Searching among crystals of space group R3 for a given mean nearest-neighbour distance

Which of 8 crystals of space group R3 reaches a mean nearest-neighbour distance of 2.5735 Å, within 0.0300 Å? To answer this, the mean nearest-neighbour distance is calculated with PBEsol in VASP 6.6.1, one candidate after another.

The mean atomic mass of each candidate is already known and is listed in the table below.

| candidate | mean atomic mass (u) |
|---|---|
| Al3Ga3WO12 | 35.0 |
| Li2BiSbO6 | 44.1 |
| Sc2AlInSe6 | 70.6 |
| Fe3PdPt3 | 122.7 |
| K6NbVSe8 | 63.1 |
| GaIn6P7 | 69.7 |
| LuAl4In3O12 | 41.0 |
| Li2TiTeO6 | 28.5 |

Among crystals of space group R3, a higher mean atomic mass has mostly gone together with a larger mean nearest-neighbour distance in earlier results, which provides a guide for the search. The first candidate is Li2TiTeO6, and its mean nearest-neighbour distance is calculated to be 1.9233 Å. The result lies below the target, so the next candidate should have a higher mean atomic mass. This is Sc2AlInSe6, whose mean atomic mass is 70.6 u, and it yields 2.5892 Å. With this result, the crystal in question is identified as the one that was sought, after two runs in total.